**Crystals of space group Immm: matching a target volume per atom**

The task is to find which of 11 crystals of space group Immm has a volume per atom of 30.6 Å³, within 1.0 Å³. The volume per atom is calculated for one candidate at a time, with PBEsol in VASP.

Known values of the mean atomic mass for the candidates are these.

<table>
<tr><th>candidate</th><th>mean atomic mass (u)</th></tr>
<tr><td>AlGa2P3</td><td>43.23</td></tr>
<tr><td>MgGaF5</td><td>27.00</td></tr>
<tr><td>Al2GaN3</td><td>27.62</td></tr>
<tr><td>Al</td><td>26.98</td></tr>
<tr><td>LiSiI5</td><td>95.65</td></tr>
<tr><td>Br</td><td>79.90</td></tr>
<tr><td>K</td><td>39.10</td></tr>
<tr><td>Sn</td><td>118.71</td></tr>
<tr><td>PdGe2S3</td><td>57.98</td></tr>
<tr><td>GeSn3O8</td><td>46.40</td></tr>
<tr><td>Mg2BiAs2</td><td>81.49</td></tr>
</table>

Earlier results cover crystals of space group Immm. In them, a larger volume per atom usually accompanies a higher mean atomic mass. That trend guides which candidate comes next.

The opening candidate is MgGaF5, with a result of 12.5 Å³. The value falls short. A higher mean atomic mass should help. PdGe2S3 has 57.98 u and gives 18.1 Å³. The result is below the target. So a crystal with a higher mean atomic mass comes next: Br, at 79.90 u. It yields 30.8 Å³. It matches the target of 30.6 Å³. The search stops after three runs.